Runs with PBE in VASP are used to find the biaxial strain in the (001) plane at which the band gap of MgGa2O4 (spinel) equals 3.112 eV within 0.007 eV. Calculations are available only at the following settings: -2, -1, 0, +1 and +2 %.

The search begins at -2 %, with a result of 3.130 eV. Starting at an extreme setting gave a value above the target. The remaining candidates therefore all lie on one side, and 0 % is tried next. The result is 3.092 eV. From the last two runs, a linear estimate gives about -1.1 %. The closest available setting, -1 %, yields 3.112 eV. After three runs, the setting -1 % gives 3.112 eV and meets the target of 3.112 eV.